### Screening of crystals of three elements by Young's modulus

A crystal with a Young's modulus of 320.2 GPa, to within 10.0 GPa, is to be found among 16 crystals of three elements. Each candidate is calculated in turn with SevenNet-0 in SevenNet.

Values of the volume per atom from earlier calculations are given below for all candidates.

| candidate | structure | volume per atom (Å³) |
|---|---|---|
| SnSiO4 | Pc | 18.52 |
| Nb4As3P | P1 | 17.56 |
| Ba2Si3Ge | P-1 | 27.06 |
| Ta2VN3 | P-6m2 | 10.47 |
| TiSnSe4 | Imma | 25.62 |
| SnPb6Se7 | R-3 | 29.81 |
| KLaO2 | P6_3/mmc | 22.28 |
| HfTiSi4 | Amm2 | 15.53 |
| Pb7Se3S4 | R-3m | 28.37 |
| NiPt3Si4 | Pm | 14.60 |
| Cu3Ag9Sn4 | Pm | 18.23 |
| Hf2Nb3N5 | I4/mmm | 11.38 |
| Ta3V7Ge6 | P-62m | 14.84 |
| Sc3GaN4 | P4/mmm | 11.04 |
| Ca4HfO6 | R-3c | 14.01 |
| AgAu2Sn3 | R-3c | 23.86 |

A trend known from earlier results for crystals of three elements was used: a larger volume per atom mostly goes with a lower Young's modulus. The calculation for the first candidate, AgAu2Sn3, yields 17.1 GPa. With the result too low, Ta2VN3 is taken next, as its volume per atom of 10.47 Å³ is smaller. It gives 322.9 GPa. The target of 320.2 GPa is matched within the tolerance by this crystal, and the search was closed after two runs.